To find the biaxial strain in the (11-20) plane that gives Al2O3 (R-3c) a minimum direct gap of 5.80 eV within 0.03 eV, I ran a series of PBE calculations with Quantum ESPRESSO. I could run the calculations only at the following settings: 0, +0.75, +1.5 and +2.25 %.

The starting point was 0 %, where the value came out as 5.86 eV. Since the first result, taken at the outermost setting, was too high, only one direction was left to explore. The next run used +0.75 % and returned 5.72 eV. The search ended without a match. The target of 5.80 eV falls between the results for the neighbouring settings 0 % and +0.75 %, but both lie outside the tolerance. I report 0 % as the closest, at 5.86 eV, and linear interpolation places the target near +0.32 %.